**SiS2 (Ibam): search over biaxial strain in the (001) plane for a target volume per atom**

The question was at which biaxial strain in the (001) plane the volume per atom of SiS2 (Ibam) came to 24.61 Å³, within 0.06 Å³. This was answered by PBE+D3(BJ) calculations in the unnamed plane-wave code. Settings available for the runs: 0, +0.8, +1.6 and +2.4 %. Nothing in between could be run.

Run 1 was made at +2.4 % and gave 24.97 Å³. Result too high. Because stretching a crystal usually gives it more volume, the search moved to +0.8 %, which returned 24.20 Å³. A linear estimate placed the target at about +1.65 %. The run was made at +1.6 % instead, as the nearest possible setting, and gave 24.58 Å³. That met the target within the tolerance. The search was closed after three runs.